Question: at which share of S replaced by Se does Li2MgSnS4 (Pc) reach a lattice parameter c of 10.37 Å, to within 0.03 Å? The answer comes from r2SCAN calculations run in VASP 6.6.1. The available runs cover 0, 12.5, 50, 75 and 100 %, and nothing in between or beyond.

At 50 %, the first result is 10.58 Å. That is too high, and one run doesn't show which way to go, so a second run follows at 75 %. It gives 10.69 Å. Drawing a straight line through the last two results puts the target near 2 %. The nearest setting we can use is 0 %, with a result of 10.29 Å. Going by a straight line through the last two runs, the target should be at about 15 %. Running at the nearest setting, 12.5 %, gives 10.36 Å. That counts as a match for the target, and the search ends here after four runs.